### Finding the pressure that gives CsPbI2Cl (Pmmm) a wanted change in volume per atom

This section searches for the pressure that brings the change in volume per atom of CsPbI2Cl (Pmmm) to −15.474 %, within 0.600 %. All runs use PBE in VASP 6.6.1. Our runs are limited to the settings 1, 2, 3 and 4 GPa.

We start at 3 GPa and obtain −13.674 %.

We are above the target but cannot yet tell which way to go, so we run at 4 GPa as well. This gives −16.561 %. The target of −15.474 % lies between the results for 3 GPa and 4 GPa, two neighbouring settings, but neither result falls within the tolerance. The closest is 4 GPa, with −16.561 %. A straight line between the two results reaches the target at about 3.6 GPa.